Tuning the density of states near the Fermi level of W2MoSi6 (C2/m) by thickness of a film with (100) faces

For W2MoSi6 (C2/m), we need the thickness of a film with (100) faces at which its density of states near the Fermi level comes to 0.78 states/eV per atom within 0.03 states/eV per atom. We find it with r2SCAN runs in GPAW. We can run at 3.9, 7.8, 11.7 and 15.6 Å only.

At 11.7 Å, the first result is 0.28 states/eV per atom. Too low so far. To find the right direction, a second run at 7.8 Å is made, giving 0.47 states/eV per atom.

Not far enough yet. The next run, at 3.9 Å, yields 0.78 states/eV per atom. Since this falls within the tolerance, no further run is needed.